### Crystals that contain nitrogen: selection by band gap

The aim is to find which of 10 crystals that contain nitrogen has a band gap of 2.49 eV, within 0.20 eV. The band gap is calculated with PBE0@PBE in GPAW, one candidate at a time. Before these calculations, the structures had been relaxed with PBE.

Each candidate's mean atomic mass is known beforehand and appears in the following table.

| candidate | structure | mean atomic mass (u) |
|---|---|---|
| Y2AlN3 | Immm | 41.14 |
| Mg4ZrN4 | P-43m | 27.16 |
| Sn3N4 | Fd-3m | 58.88 |
| Al5Ga2InN8 | P-42m | 31.33 |
| Si2GeN4 | P2_1/m | 26.40 |
| Y2GaN3 | P3m1 | 48.26 |
| Si3N4 | P6_3/m | 20.04 |
| AlGa3In4N8 | P-4 | 50.47 |
| SiGeN2O | Cc | 28.95 |
| Ga4P3N | P-4m2 | 48.23 |

Earlier results for crystals that contain nitrogen show that those with a higher mean atomic mass mostly have a smaller band gap. This guides the choice of candidates. Starting with AlGa3In4N8, the search obtains a band gap of 2.02 eV. Since the result is below the target, a crystal with a lower mean atomic mass is chosen next. This is Ga4P3N, whose mean atomic mass is 48.23 u, and its result is 1.92 eV. The result for Ga4P3N moved away from the target, against the rule of thumb, so the mean atomic mass is not the only factor that matters. The search continues. Because the last result is too low, the search moves to a crystal with a lower mean atomic mass, namely Al5Ga2InN8 (31.33 u). The result is 4.22 eV. Drawing a straight line through the two most recent results points to a mean atomic mass near 44.04 u. Among the crystals left, Y2AlN3, at 41.14 u, is nearest, and its result is 2.47 eV. This is close enough to the target of 2.49 eV, and the search among the crystals ends here.